## Selection from films that contain sulfur by electron affinity

To find which of 11 films that contain sulfur reaches an electron affinity of 2.697 eV within 0.070 eV, the electron affinity is calculated for one candidate after another with HSE06 in VASP. The crystal structures had been relaxed beforehand with r2SCAN.

Previously calculated band gap for each candidate:

| candidate | crystal structure | film | band gap (eV) |
|---|---|---|---|
| CdHgTeS(11-20) | P3m1 | 6.6 Å | 2.15 |
| Cd2TeS(11-20) | R3m | 8.7 Å | 2.25 |
| ThSO(100) | P4/nmm | 3.9 Å | 4.45 |
| CdS(11-20) | wurtzite | 10.3 Å | 2.76 |
| Ga2GeS(110) | I-42d | 11.9 Å | 1.53 |
| HfTiS4(010) | Cmmm | 16.8 Å | 0.96 |
| MgPb3S4(10-10) | R-3m | 3.5 Å | 1.03 |
| ZnHgS2(10-10) | P6_3mc | 6.8 Å | 1.94 |
| CdHg4S5(100) | Imm2 | 6.2 Å | 1.89 |
| HgS(110) | zinc blende | 10.4 Å | 1.34 |
| Pb2TeS(11-20) | R-3m | 4.4 Å | 2.09 |

Trend from earlier results, limited to films that contain sulfur: larger band gap, mostly smaller electron affinity. Candidates are picked accordingly.

The search starts with CdHg4S5(100), which gives 4.299 eV. The value is above the target, so ThSO(100) comes next. Its band gap, 4.45 eV, is larger, and its result is 2.742 eV. The target value 2.697 eV is met by this crystal, and the search stops.